The task is to find, among 10 crystals of space group I-4, one whose effective electron mass is 0.35 mₑ to within 0.02 mₑ. Each candidate is calculated in turn with r2SCAN in GPAW.

Earlier calculations provide the band gap for all candidates, listed here.

| candidate | band gap (eV) |
|---|---|
| GeSnO4 | 3.5 |
| MgCdSi2P4 | 1.7 |
| Ga4InSb5 | 0.4 |
| Ga4SiGeSe2 | 1.2 |
| ZrGe5Pb4 | 0.4 |
| Sr2WTeO8 | 3.8 |
| HfZn4SiO8 | 3.0 |
| Al2CdSe4 | 2.7 |
| Ga4InN5 | 1.6 |
| Be2GeSnP4 | 1.2 |

We can use what is known about crystals of space group I-4. In earlier results, those with a larger band gap mostly had a larger effective electron mass, and we choose the next candidate accordingly.

1. We begin with Ga4SiGeSe2, which gives 0.07 mₑ.
2. That is too low, so we turn to a crystal with a larger band gap: Al2CdSe4, with 2.7 eV. It gives 0.21 mₑ.
3. Too low. We therefore choose GeSnO4, with a larger band gap of 3.5 eV, and obtain 0.49 mₑ.
4. A straight line through the last two results puts the target at a band gap of about 3.1 eV. Of the candidates left, HfZn4SiO8 comes nearest, with 3.0 eV, and it gives 0.36 mₑ.

This result agrees with 0.35 mₑ within the tolerance, and the search ends with this crystal after four runs.